The aim is to find the biaxial strain in the (0001) plane at which In4Se3S (P3m1) has a band gap of 0.8 eV, within 0.1 eV. Method: PBE+D3(BJ) in GPAW. The available settings are -2, -1, 0 and +1 %, and no others can be run.

Starting at 0 % gives 0.4 eV.

The value is below the target. With one run the direction is unknown, so a second run follows at +1 %. It gives 0.2 eV.

A linear estimate from the last two runs puts the target near −2.0 %. The closest setting, −2 %, gives 0.8 eV.

This meets the target of 0.8 eV within the tolerance, and the search ends after three runs.